At which biaxial strain in the (11-20) plane does the volume per atom of Al2GaSb2As (P3m1) come to 27.44 Å³, within 0.08 Å³? Calculations with PET-MAD-S 1.6, run in UPET, are used to settle this. The available settings are -2, -1, 0, +1 and +2 %, and runs at any other setting are not possible.

A first calculation at −2 % yields 26.31 Å³. It is known that stretching a crystal usually gives it more volume. With the value so far too low, the workflow continues on the side this indicates and calculates −1 %, which yields 26.68 Å³. Following a straight line through the previous two runs, the target should lie near +1.1 %. The nearest setting that can be used is +1 %, and it yields 27.43 Å³. This meets the target within the allowed tolerance, and the search ends with three runs in total.